Which of 13 crystals of two elements reaches a transverse speed of sound of 2.09 km/s? A deviation of up to 0.08 km/s is accepted. The candidates are calculated one after the other, using PET-OMat-S in UPET.

Earlier calculations give the volume per atom for every candidate. The table lists them.

| candidate | structure | volume per atom (Å³) |
|---|---|---|
| Si5Ge7 | P3m1 | 22.3 |
| CaAg | CsCl type | 25.8 |
| LiIn | CsCl type | 19.8 |
| Mg5Ag3 | Amm2 | 19.6 |
| Pt3Ru | Cu3Au type | 15.2 |
| CaNi2 | cubic Laves | 15.4 |
| Ni4N | Pm-3m | 10.3 |
| Li2Pt | P6/mmm | 13.5 |
| Co5Pd3 | C2/m | 12.7 |
| MgAg2 | cubic Laves | 19.9 |
| Cr3Sn | P6_3/mmc | 14.2 |
| HgS | rock salt | 21.7 |
| AlN | wurtzite | 10.6 |

Among crystals of two elements, a larger volume per atom mostly goes with a lower transverse speed of sound. Earlier results show this. The search uses it as a guide. First, MgAg2 is tried. Its transverse speed of sound is 1.62 km/s. Since the value is too low, Mg5Ag3 follows. Its volume per atom of 19.6 Å³ is smaller. The calculation gives 2.04 km/s. The condition is fulfilled by this crystal. No further candidates are examined.